The task is to locate the biaxial strain in the (001) plane at which GaInSbP (Pmm2) reaches a density of 5.150 g/cm³, with a tolerance of 0.008 g/cm³. Calculations were done with r2SCAN in VASP 6.6.1. Runs are available only at -1, 0, +1 and +2 %.

Run 1 was made at +2 % and gave 5.047 g/cm³.
The value so far is too low. Since stretching a crystal usually lowers its density, the next run moves to +1 %, which gives 5.098 g/cm³.
From the last two points, a linear estimate places the target at about 0.0 %. The run at 0 %, the closest setting, returns 5.148 g/cm³.
The result meets the target (5.150 g/cm³) within tolerance. Search complete.